Which of the crystals of space group I4/mmm that contain palladium reaches a target Fermi velocity

The aim is to find, among 9 crystals of space group I4/mmm that contain palladium, a crystal with a Fermi velocity of 7.9 ×10⁵ m/s within 0.2 ×10⁵ m/s. Candidates are calculated one after another with PBE in VASP 6.6.1.

The table below lists the mean atomic mass of each candidate, which is already known.

```
candidate,mean atomic mass (u)
Ag3Pd,107.5
Co2PdPt,104.8
Au2Pd,166.8
MnNi2Pd,69.7
FePd3,93.8
VPd3,92.6
CoNi2Pd,70.7
PdIr2,163.6
Ni2PdPt,104.7
```

Earlier results indicate that, for crystals of space group I4/mmm that contain palladium, the Fermi velocity is mostly higher where the mean atomic mass is higher. The choice of candidates follows this pattern.

The search begins with Ni2PdPt. Its Fermi velocity is 2.5 ×10⁵ m/s. Since the value is too low, we turn to Au2Pd, with a higher mean atomic mass of 166.8 u. The result is 7.8 ×10⁵ m/s. The result is close enough to 7.9 ×10⁵ m/s, so this crystal is the one the search was looking for.